The question for this part of the work was at what share of Cl replaced by Br the lattice parameter b of NbCl4 (C2/m) comes to 7.171 Å, within 0.020 Å. We answered it with r2SCAN+D3(BJ)-ATM calculations in the unnamed code. Our runs are restricted to 0, 37.5, 62.5, 87.5 and 100 %, which means any answer must come from among these points.

The search opened with a run at 87.5 %, which gave 7.096 Å. Since the value was below the target and one run alone gave no indication of direction, we tried 62.5 % next and obtained 6.974 Å. Because the last step had led the wrong way, we reversed direction and ran at 100 %, obtaining 7.174 Å. That is close enough to the target of 7.171 Å, and no further runs were needed. Exactly 7.171 Å would, on interpolating between the runs, be reached at about 99.5 %.